Locating the pressure at which ScAl2Ga3N6 (P3m1) reaches a target density

Search over pressure for ScAl2Ga3N6 (P3m1). Goal: density 4.58 g/cm³ ± 0.01 g/cm³. Each run uses PBE in VASP 6.6.1. The available settings are limited to 0, 2, 4 and 8 GPa.

At 2 GPa the result is 4.63 g/cm³. The result so far is too high, and pressure raises the density. This points to 0 GPa, which gives 4.58 g/cm³. This meets the target of 4.58 g/cm³ within tolerance, so no further runs are needed.